**Target lattice parameter a for WSe2 (P6_3/mmc): search over pressure**

This search targets a lattice parameter a of 3.2465 Å, within 0.0030 Å, for WSe2 (P6_3/mmc), varying the pressure. All runs use PBE+D3(BJ) in GPAW 26.7.0. Calculations are available only at the following settings: 0, 1.5, 3 and 6 GPa.

At 0 GPa, the first run yields 3.2773 Å.

It is known that pressure usually shortens the lattice parameters. As the value was too high, the search moved to 3 GPa, and the result was 3.2462 Å. The deviation from the target is within the tolerance. The search therefore ends.